Finding the pressure that gives Au2S (Pn-3m) a chosen mean nearest-neighbour distance

To find the pressure for which the mean nearest-neighbour distance of Au2S (Pn-3m) is 2.2705 Å (within 0.0020 Å), I ran a series of rMS-RPBEl calculations in VASP 6.6.1. Only 0, 1, 2 and 4 GPa can be used as settings.

I started at 0 GPa, which gives 2.2909 Å. At this point the result was too high. It is known that pressure usually brings the atoms closer together, so the next run used 2 GPa and gave 2.2710 Å. This falls within the tolerance, which ends the search after two runs.